### Dependence of the volume per atom of SrCl2 (fluorite) on biaxial strain in the plane normal to [001]

Calculations with the unnamed code at the PBEsol level are used to find the biaxial strain in the plane normal to [001] at which SrCl2 (fluorite) has a volume per atom of 27.51 Å³ ± 0.08 Å³. The permitted settings are -3, 0, +0.5 and +1.5 %. No other values can be requested.

Run 1: -3 %, result 26.33 Å³. +0.5 % is chosen next. The value so far is too low, and stretching a crystal usually gives it more volume. The run with +0.5 % gives 27.67 Å³.

Fitting a straight line to the last two results puts the target near +0.08 %. The run at 0 %, the closest available setting, gives 27.47 Å³. This is within the tolerance, and the search ends.